We want the biaxial strain in the (0001) plane at which Al4NiPt3 (R3) has a strain normal to the plane of 2.4 %, to within 0.2 %. To find it we run MACE-MPA-0 in MACE 0.3.16 at several settings. Calculations can be done at -2.4, -1.2, +1.2 and +2.4 %, and at no other setting.

At +1.2 % the result is -1.0 %.

The value so far is too low. Since a crystal that is stretched in a plane usually gets thinner across it, the next setting to try is -1.2 %, which gives 1.2 %.

Drawing a straight line through the last two points puts the target near -2.5 %. So we go to -2.4 %, which gives 2.5 %.

That meets the target: at -2.4 % the result is 2.5 %, after three runs in total.